Which of 10 crystals that contain germanium has a formation energy of -0.42 eV/atom, within 0.09 eV/atom? To find out, we run PW91 calculations in GPAW, one candidate per run.

What we have to start with is the mean atomic mass of each one:

| candidate | structure | mean atomic mass (u) |
|---|---|---|
| Co3IrSi3Ge | R3 | 65.74 |
| AlNi2Ge | Heusler | 54.25 |
| VGe3 | Pm-3n | 67.21 |
| GeO2 | rutile | 34.88 |
| ScTaGe2O6 | Fm-3m | 46.72 |
| Ni2RuGe | Heusler | 72.77 |
| Si3Ge5 | P-43m | 55.93 |
| GeO2 | P3_221 | 34.88 |
| GeO2 | I4_1/amd | 34.88 |
| HfTiGe2O6 | Amm2 | 46.76 |

Here is what guides the choice: among crystals that contain germanium, a higher mean atomic mass mostly goes with a higher formation energy, going by earlier results.

Our first calculation is for GeO2 (rutile), which comes to -1.63 eV/atom.

Below the target. Next is AlNi2Ge, whose mean atomic mass is higher at 54.25 u, giving -0.36 eV/atom.

So the search ends at AlNi2Ge, with -0.36 eV/atom, after two runs.